Target: a shear modulus of 88.8 GPa, within 3.0 GPa. Candidates: 15 crystals that contain oxygen. Each is calculated in turn with MACE-MPA-0, using MACE.

Earlier calculations give the formation energy of each candidate:

| candidate | formation energy (eV/atom) |
|---|---|
| Li4Al3GaO8 (C2) | −2.6905 |
| Cs2NbSbO6 (P4/mmm) | −1.8665 |
| Sc2Zn2AlGaO8 (Pm) | −2.6783 |
| Sr4HfTiNb2O12 (I4/mmm) | −3.1585 |
| CsRbAl2As2O7 (Imm2) | −2.2678 |
| TaNbO4 (Pmn2_1) | −2.6878 |
| ScGaCu2O4 (P-6m2) | −1.9675 |
| HfNb2O6 (P-3m1) | −2.8411 |
| SrLi2MgAsPO8 (P3) | −2.4872 |
| Na2Li2Ta3NbO12 (R3) | −2.7704 |
| MgCu7O8 (Pm) | −0.8244 |
| MgCdGeSnO6 (R3) | −1.8512 |
| Hf3Nb2O10 (I4/mmm) | −3.1705 |
| Ca2TiGeO6 (R3) | −2.8226 |
| KCuO (P4/mmm) | −0.9557 |

The choice uses a trend from earlier results for crystals that contain oxygen: where the formation energy is higher, the shear modulus is mostly lower. For TaNbO4, the first candidate, the shear modulus is 68.5 GPa. The result is below the target. A lower formation energy is needed, so Hf3Nb2O10 (−3.1705 eV/atom) comes next and gives 96.7 GPa. A linear estimate puts the target at a formation energy of about −3.0353 eV/atom. Sr4HfTiNb2O12, at −3.1585 eV/atom, is the nearest remaining candidate and gives 87.1 GPa. This crystal meets the target 88.8 GPa, and the search ends.